### Matching a required substitution energy within a set of point defects in crystals that contain aluminium

Our goal is a crystal with a substitution energy of -1.2 eV, allowing 0.1 eV either way. There are 8 point defects in crystals that contain aluminium to choose from, and each calculation, done with PET-MAD-S 1.6 in UPET, covers one of them. From earlier calculations we already know the change in volume per atom of every candidate:

```
candidate  crystal structure                      defect  change in volume (%)
AlInSbP                  R3m   S-doped, cell of 28 atoms                  -2.2
ZnAl2O4               spinel  Sn-doped, cell of 28 atoms                   4.2
Al9CuAg2              P4/mmm  Zn-doped, cell of 48 atoms                  -0.2
Al3Cu2                I4/mmm  Cd-doped, cell of 25 atoms                   1.8
Al2BAs3                 P3m1  Se-doped, cell of 24 atoms                  -0.1
CaAl2Ni3              P6/mmm  Ba-doped, cell of 36 atoms                   2.0
Al2AsP                   R3m  Mg-doped, cell of 28 atoms                   1.2
AlIn4P5                  I-4  Te-doped, cell of 30 atoms                   2.2
```

For point defects in crystals that contain aluminium, earlier results show the change in volume per atom and the substitution energy mostly rising together, so a larger change in volume per atom suggests a higher substitution energy. That guides our choice.

We start with Te-doped AlIn4P5, which gives 0.2 eV. That's above the target. Next is Mg-doped Al2AsP, whose change in volume per atom is smaller at 1.2 %, and it gives 0.7 eV. The result for Mg-doped Al2AsP moved away from the target, against the rule of thumb. So the change in volume per atom is not all that counts here. Since the result exceeds the target, the next candidate has a smaller change in volume per atom. This is Zn-doped Al9CuAg2 (-0.2 %), which gives 0.0 eV. Since the result exceeds the target, the next candidate has a smaller change in volume per atom. This is S-doped AlInSbP (-2.2 %), which gives -1.3 eV. That matches the target of -1.2 eV, so the search ends with this crystal.